# Finding the pressure that gives ZnSe (zinc blende) a target volume per atom

We search for the pressure that sets the volume per atom of ZnSe (zinc blende) to 22.42 Å³ within 0.03 Å³. Each run uses Stillinger-Weber in LAMMPS. Calculations are available only at 0, 0.5, 1 and 2 GPa.

At 0 GPa, the first calculation yields 22.77 Å³. The current result is too high. It is known that pressure lowers the volume per atom. This points to 0.5 GPa, which yields 22.59 Å³. The last two runs define a straight line. This line meets the target at about 0.97 GPa. We use 1 GPa, the nearest available setting, and obtain 22.42 Å³. The search is complete after three runs, as this result lies within the tolerance.